# A crystal with a chosen band gap from among sheets that contain boron

The question here is which of 9 sheets that contain boron has a band gap of 0.284 eV, within 0.060 eV. The band gap is calculated with PBEsol in Quantum ESPRESSO, for one candidate at a time. The mean nearest-neighbour distance of each candidate is already known from earlier calculations and is listed in the following table.

```
candidate  mean nearest-neighbour distance (Å)
AlBCO                                   1.7072
AlBAs2                                  2.0564
ScBCO                                   1.8188
BSb                                     2.1362
AlBP2                                   1.9621
BAs                                     1.9472
B3PN2                                   1.5367
BP                                      1.8478
AlB3N4                                  1.4967
```

Earlier results for sheets that contain boron show that those with a larger mean nearest-neighbour distance mostly have a smaller band gap. This guides the choice among the candidates. Taking BP as the first candidate, we obtain a band gap of 0.866 eV. To bring the result down, a crystal with a larger mean nearest-neighbour distance is chosen, namely AlBP2 at 1.9621 Å, and it yields 1.635 eV. That AlBP2 moves the result away from the target runs against the rule of thumb and indicates that more than the mean nearest-neighbour distance is involved. The search continues from here. As the last result is too high, we move to BSb, whose mean nearest-neighbour distance is larger at 2.1362 Å, and obtain 0.326 eV. That agrees with 0.284 eV within the tolerance, so this crystal is the one we were looking for.